**YB2 (P6/mmm): solving for the share of Y replaced by Zr that yields a given lattice parameter c**

We want to find the share of Y replaced by Zr at which YB2 (P6/mmm) has a lattice parameter c of 3.498 Å, give or take 0.020 Å. The runs use PET-OMAD-S in UPET. Only the following settings are available for runs: 0, 25, 50, 75 and 100 %.

To begin, we calculate at 0 %. The result is 3.826 Å.

With the first run at the end of the range already too high, every remaining candidate lies on one side. The workflow picks 50 % and obtains 3.646 Å.

Going by a straight line through the two latest results, the target should be at roughly 91 %. So we take 100 %, the nearest available, and obtain 3.505 Å.

That is close enough to 3.498 Å, and the search ends after three runs.